### Looking among crystals of space group Pc for a given minimum direct gap

To find a crystal with a minimum direct gap of 1.6 eV, within 0.1 eV, among 11 crystals of space group Pc, we calculate the minimum direct gap of the candidates one by one, with r2SCAN in VASP. The structures used here were not relaxed with the same method. They had been relaxed earlier with PBEsol. Each candidate's mean atomic mass is known in advance. Here they are.

```
candidate   mean atomic mass (u)
Al3InO6                    29.18
HgPdP4                     71.82
ZrHfSe4                    97.60
ZrTiO4                     33.85
BaHg2Si2S7                 68.26
Zn2SiGeN4                  35.94
AlGaCu2O4                  35.97
Na2BeSiO4                  18.38
BeAg2SiO4                  39.60
HfGeO4                     52.52
ZnPdP4                     49.28
```

In earlier results for crystals of space group Pc, the mean atomic mass and the minimum direct gap mostly move in opposite directions: a higher mean atomic mass tends to come with a smaller minimum direct gap. This informs which candidate we take. Our first choice is ZrTiO4. The result is 3.4 eV. We are above the target, so we move to a higher mean atomic mass and take ZnPdP4 (49.28 u). The result is 1.0 eV. A straight line through the last two results puts the target at a mean atomic mass of about 45.42 u. Of the remaining candidates, BeAg2SiO4 comes nearest (39.60 u), and it gives 1.6 eV. This crystal satisfies the requirement, and we can stop after three runs.